Matching a set minimum optical phonon frequency: survey of crystals with the spinel structure

The task is to find which of 9 crystals with the spinel structure has a minimum optical phonon frequency of 161.7 cm⁻¹, to within 2.0 cm⁻¹. The minimum optical phonon frequency is calculated for one candidate at a time with rigid-ion Morse in LAMMPS 22 Jul 2025. For each candidate, the volume per atom from previous calculations is tabulated below.

```
candidate  volume per atom (Å³)
Al2NiO4                     9.4
Mg2SiO4                     9.7
Al2CoO4                     9.4
Sc2ZnO4                    11.8
ZnCr2O4                    10.4
Mn2SiO4                    10.6
Mg2SnO4                    11.6
Mg2ZrO4                    12.2
Mg2GeO4                    10.4
```

The selection draws on earlier results for crystals with the spinel structure, in which a larger volume per atom has mostly been accompanied by a lower minimum optical phonon frequency.

We began with Mn2SiO4, which gives 138.2 cm⁻¹. The value falls short of the target. We therefore moved to Mg2SiO4, whose volume per atom is smaller at 9.7 Å³, and obtained 226.2 cm⁻¹. Since the value is too high, the search moves to a larger volume per atom and takes ZnCr2O4 (10.4 Å³), which yields 161.2 cm⁻¹. The target is met by ZnCr2O4, at 161.2 cm⁻¹. The search took three runs.